This report follows a search among 13 crystals with the wurtzite structure. The target is a band gap of 3.2 eV within 0.2 eV, and we calculate each candidate with HSE06 in VASP. A relaxation with PBEsol provides the crystal structures for these calculations. The table below lists the mean atomic mass of each candidate, which is already known.

```
candidate  mean atomic mass (u)
BeO                        12.5
SiC                        20.0
SiGe                       50.4
HgO                       108.3
SiSn                       73.4
AuH                        99.0
BAs                        42.9
BeSe                       44.0
GaP                        50.3
BeTe                       68.3
GeC                        42.3
HgSe                      139.8
BeS                        20.5
```

Among crystals with the wurtzite structure, a higher mean atomic mass mostly goes with a smaller band gap, according to earlier results. The search uses this to pick candidates. First we calculate SiSn and obtain 0.8 eV. Too low. We therefore turn to GeC, whose mean atomic mass is lower at 42.3 u, and obtain 3.3 eV. This crystal meets the criterion, and the search closes.